**In-plane stress of In3AsP2 (P3m1) as a function of biaxial strain in the (0001) plane**

The biaxial strain in the (0001) plane at which the in-plane stress of In3AsP2 (P3m1) equals 2.03 GPa, to within 0.20 GPa, is found by calculations in the unnamed plane-wave code with LDA. The set of settings for which results can be obtained is limited to -1.5, -0.75, +0.75 and +1.5 %.

At +0.75 %, the first run yields 1.01 GPa. The value so far is too low. Since more stretching needs more tensile stress, the next run uses +1.5 %. It gives 1.95 GPa. The deviation from the target 2.03 GPa is within the tolerance. The search ends here.